A search is made among 15 single layers for an electron affinity of 3.74 eV, within 0.08 eV. One candidate at a time is calculated, with r2SCAN in VASP 6.6.1. The candidates and their band gap, taken from earlier calculations:

| candidate | band gap (eV) |
|---|---|
| CdPb2Br6 | 3.48 |
| InCl3 | 4.60 |
| WO2 | 1.50 |
| CuBr | 2.01 |
| GeSnS4 | 1.30 |
| Al6TeSe5 | 2.34 |
| GeI2 | 2.40 |
| PbClF | 3.95 |
| CdGeBr6 | 1.92 |
| CrI3 | 1.46 |
| Hf3TiS8 | 1.12 |
| BiSbBr2O2 | 2.10 |
| InI3 | 2.23 |
| Zr3TiS8 | 1.13 |
| Ge2Sb2S5 | 0.77 |

Earlier results for single layers show that those with a larger band gap mostly have a smaller electron affinity. This was used to guide the choice.

First candidate: PbClF. Result: 3.64 eV. The result is too low, so a crystal with a smaller band gap is taken next: GeI2, with 2.40 eV. It gives 3.69 eV. The crystal sought has been found.